The question is which strain along [001] under uniaxial stress brings the uniaxial stress of Sr2TiNbO6 (P4/mmm) to -2.92 GPa within 0.60 GPa. It is answered by runs with PBE in VASP 6.6.1. The available settings are limited to -2, -1, +1 and +2 %.

The search starts at +2 %. The result is 5.15 GPa. So far the value is too high. It is known that more stretching needs more tensile stress. This points to +1 % as the next setting. The result is 2.71 GPa.

A linear estimate from the last two runs puts the target at about -1.3 %. The closest setting on offer is -1 %. It gives -3.01 GPa. This lies within the tolerance. The search ends after three runs.